### Which biaxial strain in the (0001) plane gives InNi2Ag (P-6m2) the mean nearest-neighbour distance we want?

I want the mean nearest-neighbour distance of InNi2Ag (P-6m2) to come to 2.5725 Å, within 0.0030 Å, and I search for the biaxial strain in the (0001) plane that achieves this with PBEsol calculations in VASP 6.6.1. Runs are available at -1.5, 0, +1.5 and +3 % and at no other setting.

Starting at 0 %, I obtain 2.5557 Å. The current result is too low. I use the fact that stretching a crystal usually moves its atoms apart to choose the side, and run +3 %. The result is 2.5922 Å. According to a linear estimate from the last two runs, about +1.4 % should hit the target. The nearest available choice is +1.5 %. It yields 2.5737 Å. That is close enough to 2.5725 Å, and the search ends.